Which of these 9 crystals of space group C2 that contain phosphorus has a mean nearest-neighbour distance of 2.488 Å, within 0.005 Å? To answer that, the candidates were calculated one at a time with LDA in CP2K. The table below gives the mean atomic mass of each candidate, which was known in advance.

| candidate | mean atomic mass (u) |
|---|---|
| Cd2Ge2AsP3 | 67 |
| Al2Ga4SbAs4P | 65 |
| Zn2Sn2Sb3P | 96 |
| Mg2Ge2As3P | 56 |
| AlGa3In2P6 | 54 |
| Cd2AsP3 | 65 |
| Mg2Ge2AsP3 | 45 |
| Ga2In4Sb3P3 | 88 |
| AlGa2As2P | 58 |

Among crystals of space group C2 that contain phosphorus, a higher mean atomic mass has mostly gone with a larger mean nearest-neighbour distance in earlier results. I used that to guide the choice. The search begins with AlGa3In2P6. Its mean nearest-neighbour distance is 2.374 Å. That is too low, so the next candidate should have a higher mean atomic mass: Ga2In4Sb3P3, with a mean atomic mass of 88 u. It gives 2.491 Å. This is close enough to the target of 2.488 Å, so the search ends here, after two runs.